The lattice parameter a of CdTe (zinc blende) was calculated with UPET at the PET-OMAD-S level for several values of the share of Te replaced by S, until a value of 6.00 Å was reached within 0.03 Å. The available settings are restricted to 0, 25, 50, 75 and 100 %.

At 50 %, a value of 6.16 Å was obtained. A second run at 0 % was made to determine the direction, since the first value was too high. It yielded 6.50 Å. The target is reached at about 74 % according to a straight line through the last two results. At 75 %, the closest available setting, 5.99 Å was found. This is within the tolerance, and the search was therefore ended.